Problem: at which pressure does the effective electron mass of SnSiO4 (C2) reach 0.66 mₑ, to within 0.01 mₑ? This is answered by calculations with PBE in VASP 6.6.1. Calculations can only be run at the following settings: 0, 1.5, 3 and 4.5 GPa.

Run 1 at 3 GPa: 0.59 mₑ. This is too low, and one run does not show which way to go, so a second run is made at 1.5 GPa. It gives 0.62 mₑ. A straight line through the last two runs reaches the target at about −0.5 GPa. The nearest available setting is 0 GPa, which gives 0.66 mₑ. The result agrees with the target of 0.66 mₑ within the tolerance, so no further runs are needed.